We sought the biaxial strain in its plane at which the electron affinity of WMoTe4 (single layer) reaches 3.51 eV to within 0.02 eV, using PBE calculations in GPAW 26.7.0 with local orbitals. Runs are available at -2.4, -1.2, 0, +1.2 and +2.4 % and at no other settings.

The search started at 0 %, where the value obtained was 3.63 eV.

The value is too high, and one point alone does not indicate the direction of the trend. A second run at -2.4 % gave 3.46 eV.

The last two results, joined by a straight line, point to about -1.7 %. A calculation at the nearest available setting, -1.2 %, gave 3.50 eV.

The result is within the tolerance, and no further runs were needed. In total the search took three runs.

For reference, the runs described above are summarised below in chronological order.

```
strain (%)  electron affinity (eV)
0                             3.63
-2.4                          3.46
-1.2                          3.50
```